# The strain along [001] under uniaxial stress at which ReWO6 (P4/mmm) attains a given mean nearest-neighbour distance

At what strain along [001] under uniaxial stress does the mean nearest-neighbour distance of ReWO6 (P4/mmm) come to 1.8931 Å, within 0.0007 Å? This is settled by calculations with PBEsol in VASP. Calculations are available only at 0, +1, +2 and +3 %.

The search starts at 0 %, which gives 1.8839 Å. The result is too low, and because stretching a crystal usually moves its atoms apart, the search moves to +1 %, where the value is 1.8897 Å. By a linear estimate from the last two runs, the target lies at about +1.6 %. The nearest setting, +2 %, yields 1.8935 Å. This is close enough to the target, and three runs suffice.

The following table gives all runs in the order of their execution.

```
strain (%),mean nearest-neighbour distance (Å)
0,1.8839
1,1.8897
2,1.8935
```